The aim was to find which of 9 crystals of three elements has a maximum zone-centre phonon frequency without LO shift of 221 cm⁻¹, within 20 cm⁻¹. Candidates were calculated one after another using PBE in the unnamed plane-wave code. Earlier calculations provide the mean nearest-neighbour distance for every candidate. These values are given in the following table.

| candidate | structure | mean nearest-neighbour distance (Å) |
|---|---|---|
| ScGaO3 | Cm | 1.941 |
| NiCu2Pt | C2/m | 2.562 |
| LuNi2Ge2 | I4/mmm | 2.499 |
| Ti5SnN6 | C2/m | 2.133 |
| Nb2CuPt | P4/mmm | 2.704 |
| CrCo2Si | Heusler | 2.440 |
| NbGeO4 | Cmmm | 1.944 |
| Rb5CuSe3 | P-62m | 3.003 |
| BaSc4Si3 | P4/mmm | 2.845 |

The search is guided by a trend seen in earlier results for crystals of three elements. In these, a larger mean nearest-neighbour distance is mostly accompanied by a lower maximum zone-centre phonon frequency without LO shift. The first candidate was Ti5SnN6, with a maximum zone-centre phonon frequency without LO shift of 571 cm⁻¹. The value was too high. The next candidate, Nb2CuPt, has a larger mean nearest-neighbour distance of 2.704 Å, and it gave 211 cm⁻¹. It is therefore the crystal that was looked for. The search required two runs.